# Which of the crystals of space group P6_3mc that contain sulfur has the wanted maximum zone-centre phonon frequency without LO shift

Which of 10 crystals of space group P6_3mc that contain sulfur has a maximum zone-centre phonon frequency without LO shift of 476 cm⁻¹, within 5 cm⁻¹? The maximum zone-centre phonon frequency without LO shift is calculated for one candidate at a time with Stillinger-Weber in LAMMPS 22 Jul 2025. Each candidate is listed below with its mean atomic mass, which is already known.

| candidate | mean atomic mass (u) |
|---|---|
| ZnS | 48.72 |
| Cd4HgS5 | 81.05 |
| Zn2SeS | 60.45 |
| Hg2TeS | 140.21 |
| Hg2SeS | 128.05 |
| Zn2HgS3 | 71.25 |
| Zn2TeS | 72.60 |
| HgS | 116.33 |
| Cd2SeS | 83.96 |
| ZnHgS2 | 82.52 |

The choice is guided by earlier results for crystals of space group P6_3mc that contain sulfur. In these, a higher mean atomic mass mostly comes with a lower maximum zone-centre phonon frequency without LO shift.

Starting with ZnHgS2 gives 450 cm⁻¹.

The result is below the target. The next candidate should have a lower mean atomic mass. Zn2HgS3, at 71.25 u, gives 456 cm⁻¹.

Below the target. The search turns to Zn2SeS, whose mean atomic mass is 60.45 u, a lower value. Its result is 446 cm⁻¹.

The run for Zn2SeS went the wrong way. The mean atomic mass evidently does not settle the outcome by itself. Since the value falls short of the target, the search moves to a lower mean atomic mass and takes ZnS (48.72 u). Its result is 474 cm⁻¹.

That is close enough to 476 cm⁻¹. This crystal is the one looked for.